Dependence of the maximum zone-centre vibration frequency of ZnGa2O4 (spinel) on the share of Ga replaced by Sc

The aim is to find the share of Ga replaced by Sc at which the maximum zone-centre vibration frequency of ZnGa2O4 (spinel) reaches 627.5 cm⁻¹, within 3.0 cm⁻¹. Calculations with PBE in the unnamed code are used to answer this. Calculations are available only at the settings 0, 25, 50, 75 and 100 %.

At 75 %, the first calculation yields 618.5 cm⁻¹. The first result falls short of the target. To learn which way the value changes, a second run is made at 25 %, and it yields 645.2 cm⁻¹.

A straight line fitted to the previous two runs crosses the target at about 58 %. The next calculation uses the closest available setting, 50 %, and yields 633.5 cm⁻¹. Although the target of 627.5 cm⁻¹ lies between the results for 50 % and 75 %, which are adjacent settings, neither result is within the tolerance. Of the two, 50 % comes closest, giving 633.5 cm⁻¹. Interpolating linearly between them, the target would be reached at about 60 %.